One of 13 crystals of space group I-4m2 that contain sulfur is wanted whose density is 2.901 g/cm³ within 0.100 g/cm³. The density comes from PET-OMat-S runs in UPET, one crystal per run. For all candidates, the mean atomic mass is known in advance:

| candidate | mean atomic mass (u) |
|---|---|
| NaLiZnS2 | 31.89 |
| Hg5Se3S2 | 130.40 |
| GeAs2Te2S2 | 77.40 |
| LiCuAgS2 | 48.50 |
| MgCd4S5 | 63.42 |
| Cd5TeSe2S2 | 91.17 |
| Mg2Cd3TeS4 | 64.17 |
| KLiMnS2 | 33.02 |
| Cd2HgSe2S | 102.57 |
| Mg5Te2S3 | 47.29 |
| Zn2HgS3 | 71.25 |
| Ga2AgAsS2 | 64.39 |
| Pb5SeS4 | 124.32 |

The mean atomic mass serves as a guide here, since earlier results for crystals of space group I-4m2 that contain sulfur show that a higher mean atomic mass mostly comes with a higher density.

First run: LiCuAgS2, giving 4.862 g/cm³.

The value exceeds the target, so the next candidate has a lower mean atomic mass. NaLiZnS2, at 31.89 u, gives 2.765 g/cm³.

From the last two results, a linear estimate puts the target near a mean atomic mass of 32.97 u. The next candidate is therefore KLiMnS2, with 33.02 u. It gives 2.489 g/cm³.

Against the rule of thumb, the value for KLiMnS2 is further from the target. The mean atomic mass is clearly not the whole story. Since that is too low, Mg5Te2S3, with a higher mean atomic mass of 47.29 u, is next. Result: 2.893 g/cm³.

That is the crystal sought. Search complete after four runs.